The question for BPO4 (I-4) is which biaxial strain in the (100) plane gives an isotopically pure lattice thermal conductivity at 300 K of 39 W/(m K) within 1 W/(m K). Runs with PBEsol in Quantum ESPRESSO settle it. The available runs cover -1.5, 0, +1.5 and +3 % and no other settings.

At 0 %, the first result is 48 W/(m K). The first value is too high, and one point gives no direction. The run at +1.5 % returns 43 W/(m K). A straight line through the last two runs reaches the target at about +2.7 %. The nearest available setting is +3 %, which gives 39 W/(m K). With this, the target is met and the search is complete.